The task is to find, among 9 crystals that contain nitrogen, a crystal with a band gap of 1.2 eV. The tolerance is 0.1 eV. The calculations use LDA in the unnamed code, one candidate at a time.

The table below lists the mean atomic mass of each candidate. These values are already known.

```
candidate	structure	mean atomic mass (u)
AgNO3	R3m	33.97
NdN	rock salt	79.12
Ta4N5	I4/m	88.20
ScAl3N4	P1	22.74
InGa3N4	P3m1	47.50
TaN	P-6m2	97.48
ZrN2	I4_1/amd	39.75
GaAlN2	P-4m2	31.18
LaTiO2N	Pmma	46.56
```

We use a rule from earlier results for crystals that contain nitrogen. In these crystals, the band gap mostly falls as the mean atomic mass rises. So a higher mean atomic mass points to a smaller band gap.

The first candidate is LaTiO2N. Its band gap comes out at 0.7 eV.

This is below the target. A lower mean atomic mass should help. AgNO3 has a mean atomic mass of 33.97 u, and its result is 1.2 eV.

The value meets the target of 1.2 eV. The search ends with this crystal.